Here the task is to find, among 11 crystals that contain germanium, a crystal with a minimum direct gap of 1.182 eV, within 0.100 eV. The minimum direct gap is calculated in GPAW 26.7.0 with r2SCAN, candidate by candidate.

Previous calculations provide the formation energy for all candidates.

```
candidate           formation energy (eV/atom)
Ge3Sn3N8 (Pm)                             0.11
SiGeO4 (P2/c)                            -2.26
MgZnGe2O6 (C2/c)                         -2.03
Zr6TiGeO16 (C2)                          -3.46
ZrHfGe2O8 (I-4)                          -2.81
CaCu2GeSe4 (I-42m)                       -0.73
SiGe4 (C2/m)                              0.01
GeC5 (P3m1)                               0.77
Cs3AuGe4 (Pmmn)                          -0.35
CaCu2GeTe4 (I-42m)                       -0.47
Si2Ge2Sn (Cm)                             0.07
```

For crystals that contain germanium, previous results indicate that the minimum direct gap is mostly smaller where the formation energy is higher. The search uses this to select candidates.

First, Si2Ge2Sn is calculated. Its minimum direct gap comes out as 0.755 eV. To raise the value, a crystal with a lower formation energy is needed. Cs3AuGe4, with -0.35 eV/atom, gives 1.195 eV. This crystal is therefore the one sought, and the search ends.